This search varies the biaxial strain in the (001) plane for Si7Ge (P-4m2) until its maximum zone-centre phonon frequency without LO shift comes within 1 cm⁻¹ of 544 cm⁻¹. Each run uses Tersoff in LAMMPS. Runs are possible only at -3, -2, -1 and 0 %.

The first try uses 0 % and yields 529 cm⁻¹. The first run uses the setting at one end of the range and gives a value that is too low. Only settings on one side remain, so -2 % comes next. It gives 544 cm⁻¹. The value falls within the tolerance. No further run is needed.